Runs with PET-OMat-S+D3(BJ) in UPET are used to locate the biaxial strain in the (100) plane at which the density of Si2GeO6 (C222) equals 2.790 g/cm³, within 0.005 g/cm³. The calculations can be done at 0, +1.2, +2.4 and +3.6 % and at no other settings.

Run 1, at 0 %, gives 2.824 g/cm³.

The value is too high. Stretching a crystal usually lowers its density, so the search moves to +2.4 %, which gives 2.758 g/cm³.

From a linear estimate through the last two points, the target lies at about +1.2 %. The nearest setting available is +1.2 %, which gives 2.789 g/cm³.

That meets the target 2.790 g/cm³ within tolerance. Search stopped after three runs.